For AlB2P3 (Cmcm), the pressure is sought at which the mean nearest-neighbour distance comes to 1.911 Å, with a tolerance of 0.001 Å. Each run is a rev-vdW-DF2 calculation in VASP. Calculations are available only at 0, 1, 2 and 3 GPa.

A first calculation at 3 GPa yields 1.908 Å. So far the value is too low. It is known that pressure usually brings the atoms closer together. The next run accordingly used 1 GPa and obtained 1.914 Å. A straight line through the last two runs reaches the target at about 2.0 GPa. The nearest available setting is 2 GPa, which gives 1.911 Å. The target of 1.911 Å is met at 2 GPa, where the value is 1.911 Å. The search required three runs.